Which of the crystals of space group I4_1/amd has the wanted formation energy

Among 10 crystals of space group I4_1/amd, we look for one whose formation energy is 0.153 eV/atom, to within 0.030 eV/atom. Each candidate is calculated separately with PET-OMat-S, using UPET 0.3.1. From earlier calculations, the mean nearest-neighbour distance of each candidate is already known. The values are listed below.

```
candidate,mean nearest-neighbour distance (Å)
LuAlN2,2.050
V2N,1.944
ScCd2,3.081
Si2Sn,2.480
InAlN2,2.058
MnB,1.986
BaLi4N2,2.106
GaAlN2,2.047
Mg2AgSn2,2.875
MoB,2.096
```

To choose among the candidates, we use a trend seen in earlier results for crystals of space group I4_1/amd: those with a larger mean nearest-neighbour distance mostly show a higher formation energy.

The first candidate is BaLi4N2, and its formation energy comes out as -0.442 eV/atom.

That lies below the target, so we look for a larger mean nearest-neighbour distance. The choice is Si2Sn, whose mean nearest-neighbour distance is 2.480 Å, and the result is 0.146 eV/atom.

The result lies within the tolerance, which makes this the crystal sought. No further candidates need to be checked.